**Search for the share of Ga replaced by Al that gives GaAs (wurtzite) a target lattice parameter a**

The question is at which share of Ga replaced by Al the lattice parameter a of GaAs (wurtzite) reaches 3.994 Å, within 0.001 Å. Calculations with PET-OMAD-S in UPET 0.3.1 answer it. No runs can be made at settings other than 0, 16.7, 66.7, 83.3 and 100 %.

The search starts at 100 %. The result is 4.007 Å. Step one took the extreme setting. The value came out too high. This leaves settings on a single side. 83.3 % is chosen next. The result is 4.005 Å. The result moved toward the target but did not reach it. So the search continues to 66.7 %. It gives 4.003 Å. The direction was right. The step was too short. A run at 16.7 % follows and gives 3.994 Å. This lies within the tolerance. The search ends after four runs.